Biaxial strain in the (001) plane needed for a given density of TaAl6Cu2Mo2 (Cm)

For TaAl6Cu2Mo2 (Cm), the biaxial strain in the (001) plane is adjusted until the density comes to 6.772 g/cm³, within 0.009 g/cm³. The density is calculated with PET-OMat-S in UPET. Runs are available only at -1.6, -0.8, 0, +0.8 and +1.6 %.

At 0 %, the first run gives 6.670 g/cm³. So far the result is too low. Because stretching a crystal usually lowers its density, the search moved to -1.6 %. That run gave 6.769 g/cm³. The target of 6.772 g/cm³ is reached within the tolerance. The search ends here after two runs.